We look for the biaxial strain in the (001) plane at which Al6As5P (Pm) has a minimum direct gap of 1.018 eV, within 0.030 eV. The runs use PBEsol in VASP. Only the following settings are available for calculation: -4.5, -3, -1.5 and 0 %.

First run: 0 %, result 1.306 eV.
The first run, made at the end of the available range, gave too high a value. This leaves the settings on one side only. Of these, -3 % is next, and it yields 1.002 eV.
This meets the target: at -3 %, the value is 1.002 eV. The search took two runs.